The objective was a shear modulus of 23.9 GPa, within 2.0 GPa, from one of 10 crystals that contain indium. Candidates were calculated one after another in MACE with MACE-MPA-0.

From earlier calculations, the formation energy was available for every candidate:

```
candidate	structure	formation energy (eV/atom)
AlIn3O6	R32	-2.04
Al2In2SbAs3	Amm2	-0.28
AlGaInAs3	Cc	-0.35
GaIn3P4	P-43m	-0.27
BaSrTaInO6	I4/mmm	-2.76
GaIn4As5	R3m	-0.25
TiIn3O6	R3	-2.01
Sc2AlInN4	P3m1	-1.12
In8AuPd	C222	-0.17
Sc3GaIn2N6	C2/m	-0.84
```

For crystals that contain indium, earlier results indicated that the shear modulus was mostly lower where the formation energy was higher. The search made use of this.

Run one was done for AlIn3O6 and gave 73.5 GPa. To bring the value down, a higher formation energy was needed. Al2In2SbAs3, at -0.28 eV/atom, was calculated and returned 24.4 GPa. The requirement was met, and no further crystals were examined.